For Li2NbBiO6 (P4/m) I look for the pressure that brings the mean nearest-neighbour distance to 2.0180 Å within 0.0030 Å. The runs are r2SCAN calculations done in the unnamed code. I can only run calculations at the following settings: 0, 4, 8 and 16 GPa.

A first calculation at 0 GPa yields 2.0705 Å.
The value so far is too high. Since pressure usually brings the atoms closer together, I move to 4 GPa, which gives 2.0548 Å.
The linear estimate through the last two points is 13.4 GPa. Taking the nearest available setting, 16 GPa, I obtain 2.0171 Å.
This meets the target of 2.0180 Å within the tolerance, so no further run is needed.